The aim was to find which of 13 crystals of space group C2/c had a mean nearest-neighbour distance of 2.611 Å, within 0.030 Å. The mean nearest-neighbour distance was calculated for one candidate at a time with r2SCAN in GPAW.

The table below gives the known mean atomic mass of every candidate.

| candidate | mean atomic mass (u) |
|---|---|
| NiP2 | 40 |
| Sc2Al2InN5 | 33 |
| TiGe2O6 | 32 |
| CaC2 | 21 |
| Na3BSe3 | 45 |
| LaNbSe4 | 91 |
| SrC2 | 37 |
| MgC2 | 16 |
| NaSbS2 | 52 |
| LaNbS4 | 60 |
| Ge2SnO6 | 40 |
| SiGe2SnO8 | 35 |
| PtP2 | 86 |

For crystals of space group C2/c, earlier results indicated that the mean nearest-neighbour distance was mostly larger when the mean atomic mass was higher. Candidates were picked on that basis. The search began with NiP2, which gave 2.196 Å. Below target, so the search moved to a higher mean atomic mass: LaNbS4 (60 u) gave 2.455 Å. The result lay below the target. The next candidate, PtP2, had a higher mean atomic mass (86 u) and gave 2.263 Å. With PtP2 the result moved away from the target, contrary to the rule of thumb. More than the mean atomic mass was involved, so the search went on. Since the value fell short of the target, LaNbSe4 was chosen for its higher mean atomic mass of 91 u. Its result was 2.595 Å. This was the crystal sought, and the search for 2.611 Å ended after four runs.